### Searching point defects in crystals that contain zinc for a target substitution energy

We sought to identify which of 14 point defects in crystals that contain zinc has a substitution energy of 1.245 eV, to within 0.100 eV, by calculating the substitution energy of one candidate at a time with r2SCAN in VASP.

The distance to the site's neighbours of each candidate, as obtained in earlier calculations, appears in the table below.

| candidate | crystal structure | defect | mean distance to neighbours (Å) |
|---|---|---|---|
| CdZnS2 | P-4m2 | Al-doped, cell of 32 atoms | 2.292 |
| CaZn2O3 | P3m1 | Fe-doped, cell of 24 atoms | 1.994 |
| Cu2ZnSnSe4 | I-4 | Mo-doped, cell of 32 atoms | 2.429 |
| SrZn2P2 | P-3m1 | In-doped, cell of 30 atoms | 2.582 |
| ZnGeO3 | R-3 | Cu-doped, cell of 40 atoms | 2.018 |
| Zn4TeSe3 | P-43m | P-doped, cell of 32 atoms | 2.296 |
| Zn2Cd4Se5S | P3m1 | Mg-doped, cell of 36 atoms | 2.601 |
| ZnSnSb2 | I-42d | Al-doped, cell of 32 atoms | 2.686 |
| MgZnSe2 | I-42d | In-doped, cell of 32 atoms | 2.744 |
| Mg5ZnO6 | C2/m | F-doped, cell of 24 atoms | 2.228 |
| MgZn2O3 | P3m1 | Li-doped, cell of 36 atoms | 1.985 |
| RbZn4As3 | P4/mmm | Sr-doped, cell of 32 atoms | 3.873 |
| ZnCu2GeTe4 | I-42m | In-doped, cell of 32 atoms | 2.826 |
| ZnCdSe2 | P3m1 | Te-doped, cell of 32 atoms | 2.706 |

Among point defects in crystals that contain zinc, earlier results show that a larger distance to the site's neighbours generally goes with a lower substitution energy. This trend guided the choice of candidates.

Mo-doped Cu2ZnSnSe4 was calculated first, with a substitution energy of 2.449 eV.

The result lies above the target. The next candidate, In-doped ZnCu2GeTe4, has a larger distance to the site's neighbours (2.826 Å) and gave -0.919 eV.

Linear estimation from the two most recent results points to a distance to the site's neighbours of about 2.571 Å. Among the remaining crystals, In-doped SrZn2P2, with 2.582 Å, is closest and gave 1.281 eV.

As the value lies within the tolerance, this is the crystal sought, found after three runs.